The question addressed here is which of 12 selenium-doped crystals reaches a change in volume per atom of 4.13 %, allowing a deviation of 0.30 %. Candidates were calculated singly with r2SCAN+D3(BJ) in the unnamed code. The following table lists the distance to the site's neighbours of each candidate, taken from earlier calculations.

\begin{tabular}{lrrr}
\hline
candidate & crystal structure & defect & mean distance to neighbours (Å) \\
\hline
AlIn3BiAs3 & Amm2 & Se-doped, cell of 32 atoms & 2.687 \\
SbI3Cl8 & P-1 & Se-doped, cell of 36 atoms & 2.445 \\
Ga6PN5 & Cm & Se-doped, cell of 24 atoms & 2.399 \\
LiNbO3 & R3c & Se-doped, cell of 40 atoms & 2.439 \\
Ba2IrO4 & I4/mmm & Se-doped, cell of 35 atoms & 2.419 \\
InSbS & C2/m & Se-doped, cell of 36 atoms & 2.675 \\
Sc2S3 & Fddd & Se-doped, cell of 40 atoms & 2.664 \\
Pt4Te7S & P3m1 & Se-doped, cell of 36 atoms & 2.556 \\
In3Te4 & R-3m & Se-doped, cell of 28 atoms & 2.698 \\
Bi3Te2S & P-3m1 & Se-doped, cell of 48 atoms & 2.888 \\
GaP & zinc blende & Se-doped, cell of 32 atoms & 2.589 \\
CdSiAs2 & I-42d & Se-doped, cell of 32 atoms & 2.600 \\
\hline
\end{tabular}

In earlier results for selenium-doped crystals, crystals with a larger distance to the site's neighbours have mostly shown a smaller change in volume per atom. This observation is used to choose among the candidates.

The first candidate is Se-doped Ga6PN5, whose change in volume per atom comes out as 6.63 %. To lower the result, a candidate with a larger distance to the site's neighbours is needed. Se-doped Pt4Te7S, at 2.556 Å, gives -0.49 %. The last two results define a straight line. It reaches the target at a distance to the site's neighbours of about 2.454 Å. Among those left, Se-doped SbI3Cl8 is closest, at 2.445 Å, and gives 0.92 %. The next candidate is Se-doped Ba2IrO4, selected for its smaller distance to the site's neighbours of 2.419 Å, since the previous value was too low. Its result is 3.95 %. Since the value is within the tolerance, this crystal is identified as the one sought, and no further candidates need to be examined.